Choosing the pressure for BaSrZr2O6 (Imm2) to reach a set lattice parameter c

For BaSrZr2O6 (Imm2), the aim is a lattice parameter c of 5.8530 Å within 0.0070 Å. The pressure is varied, and each setting is calculated with PET-OMat-S in UPET 0.3.1. The available settings for this search are 0, 4, 8 and 16 GPa, so the answer has to be taken from these alone.

A first calculation at 16 GPa gives a value of 5.7940 Å. Because pressure usually shortens the lattice parameters, a result that is too low tells us which side of the range to try next. We therefore choose 8 GPa and obtain 5.8564 Å. The search is therefore complete after two runs.